Which of the crystals of space group I4/m comes closest to the target Debye temperature

We have been working through 9 crystals of space group I4/m to find one with a Debye temperature of 650 K, within 10 K, by calculating the Debye temperature of each candidate in turn with PET-OMat-S in UPET. As a starting point, the volume per atom of each candidate, obtained in earlier calculations, is given in the table below.

```
candidate,volume per atom (Å³)
Li4GaH4,9.81
B2Te5,28.72
Tl2Te5,37.45
Hf5P4C,16.95
CrNi4,10.79
CrPt4,15.05
Ba2LaVO6,15.62
CrPd4,15.03
Li4InH4,10.64
```

Within crystals of space group I4/m, earlier results show the volume per atom and the Debye temperature moving in opposite directions for the most part, with a larger volume per atom mostly meaning a lower Debye temperature, and this informed the order of the search. We began with CrPd4 and obtained a Debye temperature of 315 K. With the value below the target, we moved to Li4GaH4, whose volume per atom of 9.81 Å³ is smaller, and found 647 K. That matches the target of 650 K, and the search was complete.